### What pressure gives AlGaCO (R3m) the lattice parameter c we are after

You wanted to know what pressure brings the lattice parameter c of AlGaCO (R3m) to 15.4190 Å, give or take 0.0600 Å. I ran r2SCAN calculations in the unnamed code to find out. I should mention that I'm limited to 0, 5, 10 and 20 GPa, and runs at any other setting aren't possible.

I started at 0 GPa, which gave 15.8598 Å. Because pressure usually shortens the lattice parameters, a value that is too high tells you which side of the range to search. I therefore went to 10 GPa and got 15.1298 Å.

A linear estimate from the last two points puts the target at roughly 6.0 GPa, so the next run was at 5 GPa, the closest available setting, giving 15.4208 Å. That falls within the tolerance, so no further runs were needed.